We look for a crystal with a Debye temperature of 205.0 K, within 5.0 K. There are 13 crystals that contain sulfur to choose from. Each candidate is calculated on its own, with PET-OMAD-S in UPET. We already know the volume per atom of every candidate from earlier calculations:

| candidate | structure | volume per atom (Å³) |
|---|---|---|
| Li2HgSnSe3S | Cm | 24.759 |
| In2TeS | R-3m | 25.390 |
| Zn6TeS5 | P31m | 20.500 |
| BeCd3Se2S2 | P3m1 | 23.564 |
| Zn5TeSe3S | Imm2 | 22.771 |
| Zn2Cd3TeSeS3 | P1 | 24.581 |
| K2As4S7 | C2/c | 24.388 |
| ZnBe2Cd3Se5S | P3m1 | 22.665 |
| CsLaS2 | R-3m | 31.428 |
| InTlS2 | R-3m | 23.420 |
| Hg4TeSe2S | Cm | 29.245 |
| Zn3TeS2 | Cmc2_1 | 21.788 |
| Sn2SeS3 | R-3m | 23.662 |

This rule holds for crystals that contain sulfur in earlier results: if the volume per atom is larger, the Debye temperature is mostly lower. It guides the search.

First we calculate In2TeS. Its Debye temperature is 188.7 K. The result is too low, so we go to a smaller volume per atom. The next candidate is K2As4S7 (volume per atom 24.388 Å³). We get 206.9 K. This matches the target of 205.0 K. The search ends here.